## Finding the shear strain between [110] and [001] that gives Ca3PCl3 (Pm-3m) the right minimum direct gap

This search looks for the shear strain between [110] and [001] that brings the minimum direct gap of Ca3PCl3 (Pm-3m) to 3.36 eV, to within 0.01 eV, using G0W0@PBE in VASP 6.6.1. All values refer to crystal structures that were relaxed beforehand with PBEsol. Because runs can only be performed at 0, +1.2, +2.4 and +3.6 %, the question comes down to choosing among these settings.

The search begins at 0 %, where the result is 3.45 eV. The search began at the edge of the range, where the result turned out too high. That narrowed the options to settings on one side only, and the following run, with +1.2 %, gives 3.41 eV.

On a linear estimate, the target lies at about +2.7 %. The nearest setting that can be used is +2.4 %, and it gives 3.36 eV. This is within the tolerance of the target value, so no further runs are needed.